# The band gap of crystals of 5 elements and a search for a set value

Among 12 crystals of 5 elements, we search for a band gap of 0.726 eV, with a tolerance of 0.100 eV. The band gap is calculated for one candidate after another, with GLLB-SC in GPAW 26.7.0. The crystal structures were relaxed with PBEsol before these calculations. The table below gives the known mean atomic mass of every candidate.

```
candidate       structure  mean atomic mass (u)
MgZnAl3GaO8           R3m                    26
Zn2Cd2TeSe2S           P3                    84
Ca2Mg2As2IBr         Pmm2                    61
Hf2Si2GeSnN8           Pm                    51
Zn5CdTeSeS4            Cm                    65
Al2GaInAs3P          Amm2                    62
ScAlGa4In2Se12         P1                    76
HfSi3GeSnN8            Pm                    40
Sc2Al2GaInN6           C2                    34
K4AgAuSbAs             Cm                    82
ZrHfGeSnO8             Pm                    49
Zn2CdHgTe2Se2        Pmm2                   107
```

For crystals of 5 elements, earlier results show that the mean atomic mass and the band gap mostly move in opposite ways. So a higher mean atomic mass points to a smaller band gap. I chose candidates with this in mind.

First we calculate Sc2Al2GaInN6. It gives 3.722 eV. That value is too high. We move to a higher mean atomic mass and take ScAlGa4In2Se12, whose mean atomic mass is 76 u. The result is 1.317 eV. A linear estimate from the last two results gives a mean atomic mass of about 86 u. Zn2Cd2TeSe2S is the closest of the remaining candidates, with 84 u. It gives 1.874 eV. Zn2Cd2TeSe2S did not behave as expected. Its result is further from the target. This shows that mean atomic mass is not the only factor. We keep searching. Since the result is too high, we look for a higher mean atomic mass. Zn2CdHgTe2Se2 has 107 u. Its result is 0.687 eV. That matches the target of 0.726 eV within the tolerance. The search ends with this crystal.